Screen of films that contain oxygen by electron affinity

For 14 films that contain oxygen, the question is which one has an electron affinity of 3.647 eV, give or take 0.100 eV. The electron affinity of each candidate is calculated in turn with PBE in the unnamed code. Listed below is the band gap of the candidates, as found in earlier calculations.

```
candidate        crystal structure                   film  band gap (eV)
MgTiO3(11-20)                  R-3                  5.1 Å            3.2
ZrO2(100)                 P4_2/nmc                  9.1 Å            2.9
CdSn2O3(100)                  C2/m                  9.1 Å            1.5
La2O3(0001)                  P-3m1                  6.2 Å            3.8
BaZrO3(100)                 I4/mcm                  6.0 Å            3.5
Mg2SnO4(100)                  Pbam                 13.0 Å            1.7
PbSeO3(001)                 P2_1/m                 12.8 Å            3.3
TiO2(010)                     Pbca                  9.3 Å            2.7
MgAlInO4(11-20)                R3m                  8.3 Å            1.8
MgZnCdO3(11-20)               P3m1                  7.8 Å            1.0
Ga2Ag2S3O(110)                   –  8 Å, O at the surface            1.1
LiTaO3(11-20)                  R3c                 10.4 Å            3.5
ScAl2InO6(010)              P2_1/c                  5.1 Å            2.2
SnSiO4(100)                P-42_1m                  6.8 Å            2.1
```

For films that contain oxygen, earlier results suggest that the electron affinity is mostly smaller where the band gap is larger. Candidates are chosen with this in mind.

For La2O3(0001), the first candidate, the result is 1.766 eV. That is too low, so a crystal with a smaller band gap comes next: TiO2(010), with 2.7 eV. It gives 5.216 eV. A linear estimate from the last two results gives a band gap of about 3.2 eV. With 3.2 eV, MgTiO3(11-20) is the closest of the remaining crystals, and it yields 3.616 eV. This is the crystal that was looked for, so the search ends here.